**The density of crystals that contain copper: a screening study**

Among 12 crystals that contain copper, a crystal with a density of 6.4 g/cm³, within 0.2 g/cm³, is sought. Each candidate is calculated in turn with PBEsol using VASP. For every candidate, the mean atomic mass is known in advance, as listed here.

<table>
<tr><th>candidate</th><th>mean atomic mass (u)</th></tr>
<tr><td>TiCr3Cu2S8 (R-3m)</td><td>41.96</td></tr>
<tr><td>Co2CuO4 (spinel)</td><td>35.06</td></tr>
<tr><td>CuAgPdSn (Pmmm)</td><td>99.14</td></tr>
<tr><td>Cu3AuSn4 (C2/m)</td><td>107.81</td></tr>
<tr><td>Cu3Au5Sn8 (P2/m)</td><td>132.82</td></tr>
<tr><td>CaTi4Cu3O12 (Im-3)</td><td>30.71</td></tr>
<tr><td>Na2Cu2TeO6 (C2/m)</td><td>36.06</td></tr>
<tr><td>Cu2PF (P-4m2)</td><td>44.27</td></tr>
<tr><td>LiCuSb (P6_3mc)</td><td>64.08</td></tr>
<tr><td>TiCuAgW (P4mm)</td><td>100.78</td></tr>
<tr><td>HfTlCu3Se4 (P-43m)</td><td>98.82</td></tr>
<tr><td>Ti3Co4Cu (R-3m)</td><td>55.36</td></tr>
</table>

As a guide, earlier data on crystals that contain copper show that the density is mostly higher for those whose mean atomic mass is higher. The calculation for Cu3AuSn4, chosen first, gives a density of 9.2 g/cm³. The value lies above the target, so LiCuSb, whose mean atomic mass is lower at 64.08 u, is calculated next. It gives 6.1 g/cm³. The result is too low. The next candidate, CuAgPdSn, has a higher mean atomic mass (99.14 u) and gives 10.4 g/cm³. With the result too high, the search turns to a lower mean atomic mass. HfTlCu3Se4, with 98.82 u, gives 6.5 g/cm³. This crystal therefore meets the criterion, and the search stops after four runs.